# Screening crystals that contain yttrium for a target Debye temperature

We search 12 crystals that contain yttrium for a Debye temperature of 395.0 K, within 20.0 K. One candidate is calculated at a time, with PET-OMAD-S in UPET. The following table gives the known mean nearest-neighbour distance of the candidates. All values are from earlier calculations.

| candidate | mean nearest-neighbour distance (Å) |
|---|---|
| Lu2YB6 (R-3m) | 2.105 |
| YAlInN3 (C2/m) | 2.145 |
| YSc6InN8 (C2/m) | 2.229 |
| YNb (WC type) | 3.166 |
| YSc2GaN4 (R3m) | 2.235 |
| YScCu2 (P4/mmm) | 2.876 |
| Y2Sc2AlN5 (R3m) | 2.250 |
| YPtSb (half-Heusler) | 2.829 |
| YSc2In3N6 (Imm2) | 2.264 |
| YPb3 (Cu3Au type) | 3.400 |
| Y2PS (P4/mmm) | 2.765 |
| YSc3S4 (Pm-3m) | 2.620 |

Earlier results for crystals that contain yttrium show that those with a larger mean nearest-neighbour distance mostly have a lower Debye temperature. This guides the choice. We start with YScCu2. It gives 313.9 K. The result is below the target. Next is Y2PS, whose mean nearest-neighbour distance is smaller, at 2.765 Å. It gives 400.0 K. The search is complete. This is the crystal it was looking for.